The aim is to find the biaxial strain in the (100) plane at which Ga3In2As2P3 (Cm) has a volume per atom of 24.074 Å³, within 0.040 Å³. Method: PBE in CP2K 2026.2. The available settings are -2.25, -1.5, -0.75 and 0 %, and no others can be run.

The first run, at 0 %, gives 24.330 Å³. The current value is too high. It is known that stretching a crystal usually gives it more volume. This points to -0.75 %, and the run there gives 24.066 Å³. This meets the target of 24.074 Å³ within the tolerance, and the search ends after two runs. An interpolation between the runs gives about -0.727 % for exactly 24.074 Å³.